# CdSiP2 (chalcopyrite): adjusting the pressure to set the width of the top valence band

The task is to find the pressure that gives CdSiP2 (chalcopyrite) a width of the top valence band of 1.01 eV within 0.02 eV. Each run is a PBEsol calculation in the unnamed plane-wave code. The set of possible settings is fixed: -2, -1, 0, 0.9, 2.1, 4.5, 9, 15 and 22.5 GPa.

I started at −2 GPa, which gives 0.87 eV.
The first result, taken at the outermost setting, was under the target. The search can only move one way from there, so −1 GPa followed, giving 0.89 eV.
A straight line through the last two runs reaches the target at about 5.00 GPa. The nearest available setting is 4.5 GPa, which gives 1.02 eV.
That meets the target within the tolerance, and the search ends there.